This section searches 15 crystals of space group R-3c that contain oxygen for a bulk modulus of 145.85 GPa ± 5.00 GPa. Calculations use PBEsol in the unnamed code, one candidate at a time. Earlier calculations give the following volume per atom for each candidate.

| candidate | volume per atom (Å³) |
|---|---|
| LiTaO3 | 10.6 |
| TaAgO3 | 12.0 |
| ScInO3 | 12.2 |
| Cs6BrCl3O | 38.2 |
| Sc2O3 | 11.5 |
| LiBiO3 | 11.9 |
| Al2O3 | 8.6 |
| Lu2O3 | 13.4 |
| Zr3O2 | 14.0 |
| Gd2O3 | 15.0 |
| Y2O3 | 14.3 |
| TaCuO3 | 10.9 |
| In2O3 | 12.8 |
| LuScO3 | 13.1 |
| Sr3LiAsO6 | 12.9 |

The choice of the next candidate follows a trend seen in earlier results for crystals of space group R-3c that contain oxygen: a larger volume per atom mostly comes with a lower bulk modulus.

Candidate 1: TaCuO3, result 237.11 GPa.

The value is too high. Gd2O3, whose volume per atom is larger at 15.0 Å³, is calculated next and gives 136.17 GPa.

Fitting a straight line to the last two points gives a volume per atom of about 14.6 Å³. Y2O3, at 14.3 Å³, is the nearest match left. It yields 146.90 GPa.

Search complete: this crystal meets 145.85 GPa.